This search finds the biaxial strain in its plane for which Bi2Te2Se (single layer) reaches a mean nearest-neighbour distance of 3.0686 Å, with a tolerance of 0.0020 Å. Runs use r2SCAN+D3(BJ) in VASP. The available settings are limited to -2, -1, 0, +1 and +2 %. No other values can be run.

The first run, at 0 %, gives 3.0495 Å.

The current value is too low, and stretching a crystal usually moves its atoms apart. The search therefore moves to +2 %. The result there is 3.0675 Å. The target is met within the tolerance, which ends the search.